Strain along [0001] under uniaxial stress required for a target density of Ga2PN (P3m1)

The strain along [0001] under uniaxial stress is sought at which Ga2PN (P3m1) has a density of 4.90 g/cm³ within 0.01 g/cm³. Each run is an r2SCAN calculation in VASP 6.6.1. Settings other than -1.2, 0, +1.2 and +2.4 % are not available.

Starting at +2.4 % gives 4.83 g/cm³. The value so far is too low. Since stretching a crystal usually lowers its density, the next setting is 0 %, which gives 4.90 g/cm³. The target 4.90 g/cm³ is met within the tolerance, which ends the search after two runs.